To find a maximum atomic spin moment of 2.88 μB within 0.30 μB among 14 crystals of space group Fddd, the candidates are calculated one by one with PBE+U in VASP. For each candidate, the volume per atom is known from earlier calculations and is given below.

```
candidate    volume per atom (Å³)
K3Ca2VO6                    14.53
NaTlFeO3                    12.89
Na4Cr2O5                    12.67
Na3Ca2VO6                   12.50
NaCrAgO3                    11.55
Cr2HgP2O8                   12.89
Na3Sr2VO6                   14.04
GdOs2B2                     14.94
Ti2MnAgF10                  15.34
EuOs2C2                     14.48
CsK2Mn2O4                   18.35
EuIr2C2                     14.74
Eu2AgGe3                    25.16
MnFe2As2O10                 12.00
```

Among crystals of space group Fddd, a larger volume per atom mostly goes with a larger maximum atomic spin moment, according to earlier results. The search makes use of this.

First, Cr2HgP2O8 is calculated, giving a maximum atomic spin moment of 3.69 μB.

Because the result is too high, NaCrAgO3 is calculated next. Its volume per atom of 11.55 Å³ is smaller, and it yields 2.97 μB.

This crystal fulfils the condition, which concludes the search.